**Determination of the pressure that sets the density of SrTiGa2Pt2 (Imm2)**

This section determines the pressure for which SrTiGa2Pt2 (Imm2) has a density of 9.78 g/cm³, with a tolerance of 0.01 g/cm³. The calculations were done with UPET 0.3.1 at the PET-OMAD-S level. Runs are limited to 0, 0.5, 1 and 2 GPa.

At 0 GPa, the calculated value is 9.67 g/cm³.

Pressure raises the density, and the value so far is too low. The next run accordingly uses 0.5 GPa and yields 9.72 g/cm³.

A straight line through the last two runs reaches the target at about 1.10 GPa. The nearest available setting is 1 GPa, which gives 9.78 g/cm³.

This is within the tolerance, and the search ends.